### A search among crystals that contain oxygen for a given mean nearest-neighbour distance

The search covers 15 crystals that contain oxygen, with a mean nearest-neighbour distance of 2.2185 Å, within 0.0200 Å, as the aim. One candidate at a time is calculated with AM05 in SIESTA 5.4.2.

Each candidate's mean atomic mass, known beforehand, is given below.

| candidate | mean atomic mass (u) |
|---|---|
| LaAlO3 (cubic perovskite) | 42.78 |
| Ba3SrTa2O9 (P-3m1) | 67.03 |
| RbZn2BH2O3 (R32) | 30.78 |
| V2O5 (Cmmm) | 25.98 |
| AlCuO2 (P6_3/mmc) | 30.63 |
| Al6Cd4SO12 (I-43m) | 36.33 |
| FeRuBi2O6 (R3) | 67.09 |
| LiNb2O5 (Cmcm) | 34.09 |
| LiFe2CuO6 (R32) | 27.82 |
| GeO2 (P6_222) | 34.88 |
| Sr2ZrSnO6 (P4/mmm) | 48.12 |
| Ba3Sn2O7 (I4/mmm) | 63.45 |
| RbNbO3 (Amm2) | 45.27 |
| BaSrTi2O6 (Cm) | 41.67 |
| BaSrHf2O6 (P4/mmm) | 67.79 |

Since earlier results for crystals that contain oxygen mostly pair a higher mean atomic mass with a larger mean nearest-neighbour distance, the search is steered accordingly.

1. Starting with LiNb2O5, the result is 1.9194 Å.
2. Since the result is too low, Ba3Sn2O7 is taken next, with its higher mean atomic mass of 63.45 u. It gives 2.2470 Å.
3. Too high. Moving to a lower mean atomic mass, the next candidate is Sr2ZrSnO6 (48.12 u), which gives 2.2174 Å.

This is the crystal in question, and no further candidates need be examined.